# Finding the pressure that gives Al4CuRh (Cmmm) the wanted lattice parameter b

The question is simple to state: what pressure gives Al4CuRh (Cmmm) a lattice parameter b of 8.2053 Å, to within 0.0200 Å? Calculations with SevenNet-0 in SevenNet provide the answer. For this question, I am limited to 0, 5, 10 and 15 GPa.

I begin at 0 GPa, which gives 8.3468 Å. My result is too high at this point. Since pressure usually shortens the lattice parameters, the next setting should be 10 GPa. It gives 8.0983 Å.

If I draw a straight line through the last two results, it meets the target near 5.7 GPa. I run the closest available setting, 5 GPa, and obtain 8.1993 Å. With this I have reached 8.2053 Å within the tolerance, after three runs in all.